### Co2NiRuSi8 (Cmmm): biaxial strain in the (001) plane needed for a given strain normal to the plane

At which biaxial strain in the (001) plane does the strain normal to the plane of Co2NiRuSi8 (Cmmm) reach -2.25 %, within 0.20 %? PBEsol calculations in VASP 6.6.1 answer this. Calculations are available only at -2, -1, +1 and +2 %.

Starting at +1 %, the run gives -1.11 %.

The value so far is too high. Since a crystal that is stretched in a plane usually gets thinner across it, the next run uses +2 %, which gives -2.25 %.

This satisfies the tolerance. No more settings are tried.